Let's search 10 crystals that contain boron for one whose formation energy comes to -0.26 eV/atom, within 0.04 eV/atom, calculating one candidate at a time with PBE+D3(BJ) in Quantum ESPRESSO 7.5. From earlier calculations we already know the volume per atom of each candidate:

| candidate | volume per atom (Å³) |
|---|---|
| AlGa2B3P3N3 (P-62m) | 14.57 |
| Al2B2PN3 (R3m) | 9.64 |
| Al3B5N8 (P3m1) | 9.75 |
| Al4B4AsP3N4 (P-6m2) | 14.29 |
| In2B2PN3 (P3m1) | 13.14 |
| B4PN3 (P-6m2) | 10.71 |
| Al2B2AsN3 (R3m) | 10.18 |
| GaB3P2N2 (P2_1/m) | 13.18 |
| AlB7Sb8 (P-6m2) | 22.67 |
| B3SbN4 (Imm2) | 13.13 |

Going by earlier results for crystals that contain boron, those whose volume per atom is larger mostly have a formation energy that is higher. That steers the next pick. Starting with In2B2PN3, we get a formation energy of 0.29 eV/atom. That is too high, so a crystal with a smaller volume per atom comes next: Al2B2PN3, with a volume per atom of 9.64 Å³. It gives -0.62 eV/atom. Taking a straight line through the last two results, the target lands at a volume per atom near 11.02 Å³, so we try B4PN3, at 10.71 Å³, and get -0.26 eV/atom. So this is the crystal we were looking for.